## How to pick, from crystals of four elements, a crystal with a chosen minimum direct gap

Our question: among 13 crystals of four elements, which one has a minimum direct gap of 1.56 eV, to within 0.10 eV? Each candidate is calculated separately with r2SCAN in the unnamed plane-wave code.

Earlier calculations give the mean nearest-neighbour distance for every candidate, as shown in the following table.

| candidate | structure | mean nearest-neighbour distance (Å) |
|---|---|---|
| Li2NbVO6 | R3 | 1.84 |
| YAl6InO12 | P1 | 1.82 |
| Hf2SiSnO8 | I-4m2 | 1.83 |
| AlGaInN3 | P3m1 | 1.95 |
| NaLiSb2Se4 | Pmm2 | 2.76 |
| AlGa2SbP2 | Imm2 | 2.43 |
| SiGeSnO6 | P1 | 1.70 |
| HfZnGa2N4 | I-42m | 1.98 |
| Zn5TeSe3S | Imm2 | 2.45 |
| Zn2CdHgS4 | R3m | 2.40 |
| InSb2BrO4 | P4/mmm | 2.32 |
| BaCe2SnO6 | R3 | 2.25 |
| Ba2ZrSnO6 | Fm-3m | 2.25 |

Earlier results for crystals of four elements show that those with a larger mean nearest-neighbour distance mostly have a smaller minimum direct gap. We can use this to guide our choice.

1. Starting with HfZnGa2N4, we get a minimum direct gap of 3.06 eV.
2. Too high. The next candidate should have a larger mean nearest-neighbour distance, so we take InSb2BrO4, at 2.32 Å, and get 2.10 eV.
3. A linear estimate from the last two results suggests a mean nearest-neighbour distance of about 2.51 Å. Among the crystals still left, Zn5TeSe3S is nearest, at 2.45 Å. Its result is 1.60 eV.

This crystal matches the target closely enough, and the search is complete.